At which pressure does the lattice parameter a of AgInTe2 (P-4m2) come to 4.506 Å, within 0.003 Å? This is determined with PET-MAD-S 1.6 in UPET 0.3.1. No settings other than 0, 0.5, 1 and 1.5 GPa were considered in the runs.

Starting at 0 GPa, a value of 4.525 Å is obtained. The result is too high, and pressure usually shortens the lattice parameters. The next setting is therefore 0.5 GPa, for which 4.505 Å is obtained. This is within the tolerance, and the search is ended.